For CsRbLi4Cl6 (C2/m), the biaxial strain in the (001) plane is to be found at which the minimum direct gap equals 5.147 eV within 0.006 eV. To this end, a series of calculations is performed in GPAW 26.7.0 with PBE. Runs were possible at -1, -0.5, 0, +0.5 and +1 % only, and the discussion below is confined to these settings.

At -1 %, the initial calculation yields a value of 5.235 eV. With the initial run placed at the end of the range and its result lying above the target, every remaining candidate setting lies on a single side. Of these, -0.5 % is taken next, and it gives 5.211 eV. Linear estimation from the two latest runs suggests a setting of about +0.83 %. The nearest available choice, +1 %, is calculated next and yields 5.131 eV. The straight line defined by the last two results crosses the target at roughly +0.70 %. The run at +0.5 %, the nearest setting, gives 5.159 eV. A linear interpolation between the results for +0.5 % and +1 % suggests that the target of 5.147 eV would be reached at approximately +0.71 %. These two settings are neighbours, however, and neither yields a result within the tolerance, so the search ends without a match. The closer of them is +0.5 %, with 5.159 eV.

The entries below correspond to the runs just described and are given in the order of execution.

\begin{tabular}{lr}
\hline
strain (\%) & minimum direct gap (eV) \\
\hline
-1 & 5.235 \\
-0.5 & 5.211 \\
1 & 5.131 \\
0.5 & 5.159 \\
\hline
\end{tabular}